Matching a required mean nearest-neighbour distance across crystals of space group P-3m1

We sought to identify which of 11 crystals of space group P-3m1 has a mean nearest-neighbour distance of 2.7140 Å, to within 0.0200 Å, by calculating the mean nearest-neighbour distance of one candidate at a time with LDA in Quantum ESPRESSO 7.5. The following table gives the known mean atomic mass of each candidate.

| candidate | mean atomic mass (u) |
|---|---|
| HfMoP2 | 84.1 |
| Ge3C | 57.5 |
| Sc2GaN3 | 33.6 |
| WMoC2 | 76.0 |
| Pt2Ge3 | 121.6 |
| Al3Cu2 | 41.6 |
| NbMo2 | 94.9 |
| VCrMo2N4 | 43.9 |
| TaMo2 | 124.3 |
| Hf5NbN6 | 89.1 |
| BaMg2Sb2 | 85.9 |

The selection relied on a trend seen in earlier results for crystals of space group P-3m1, in which a higher mean atomic mass usually accompanies a larger mean nearest-neighbour distance. We began with Pt2Ge3, for which the mean nearest-neighbour distance was calculated to be 2.5377 Å. With the result below the target, the search moved to TaMo2, whose mean atomic mass is higher at 124.3 u, and obtained 2.7135 Å. This crystal thus satisfies the target of 2.7140 Å and concludes the search.